Finding the pressure at which LiH (rock salt) reaches a target band gap

For LiH (rock salt), we look for the pressure that gives a band gap of 2.52 eV within 0.02 eV. Each run is a calculation with PBEsol in Quantum ESPRESSO. The setup permits calculations at 0, 5, 10 and 20 GPa, and no other values can be chosen.

The first run, at 0 GPa, gives 2.73 eV. An initial value above the target, obtained at the limit of the range, left settings on only one side to try. Next was 5 GPa: 2.62 eV. A straight line through the last two runs reaches the target at about 9.5 GPa. The nearest available setting is 10 GPa, which gives 2.52 eV. Since this is within the tolerance, the search is complete.